### Finding the share of Zn replaced by Mg at which Zn3CdSe2S2 (Cmm2) reaches a chosen volume per atom

Calculations with PBEsol in Quantum ESPRESSO are used to find out which share of Zn replaced by Mg brings the volume per atom of Zn3CdSe2S2 (Cmm2) to 23.88 Å³, to within 0.10 Å³. It should be kept in mind that runs are possible only at 0, 33.3, 66.7 and 100 %.

At 0 %, the first calculation gives 22.06 Å³.

Since the first result was too low and it came from the setting at the very end of the range, the search had to move in the only direction left. This led to 33.3 %, which gave 22.91 Å³.

A straight line through the last two runs reaches the target at about 71 %. The nearest setting available is 66.7 %, which gives 23.85 Å³.

This result is close enough to the target of 23.88 Å³, and the search stops after three runs.

To make the steps easier to follow, every run described above is listed in the table below in the order it was made.

```
share replaced (%)  volume per atom (Å³)
0                                  22.06
33.3                               22.91
66.7                               23.85
```